Which of the 13 crystals of three elements reaches a maximum zone-centre phonon frequency without LO shift of 700.7 cm⁻¹, within 20.0 cm⁻¹? We answer this by calculating candidates one at a time with PBE in VASP. For each candidate, the mean nearest-neighbour distance is known from previous calculations, as listed below.

```
candidate	structure	mean nearest-neighbour distance (Å)
Mg2CdN2	P-3m1	2.2008
PtOsO4	Cmmm	1.9724
Al4As3P	Amm2	2.4361
Al2InP3	Pmm2	2.4132
Sc3AlGe	Pm-3m	2.7183
Mg3Te2Se	P6_3mc	2.7007
Al2BN3	Immm	1.8737
Hg3SeS2	P3m1	2.6136
Ga2SeS	Pmn2_1	2.4171
CoMoSi2	P4/mmm	2.5001
RbAu3S2	C2/m	2.5100
In3AsP2	Imm2	2.5950
TiSiO4	Pmc2_1	1.6890
```

A useful guide comes from earlier results for crystals of three elements: where the mean nearest-neighbour distance is larger, the maximum zone-centre phonon frequency without LO shift is mostly lower.

We started with RbAu3S2, which gives 357.5 cm⁻¹. The result is below the target, which points to a crystal with a smaller mean nearest-neighbour distance. Next is PtOsO4 (1.9724 Å), giving 709.8 cm⁻¹. That matches the target of 700.7 cm⁻¹ within the tolerance, and the search ends after two runs.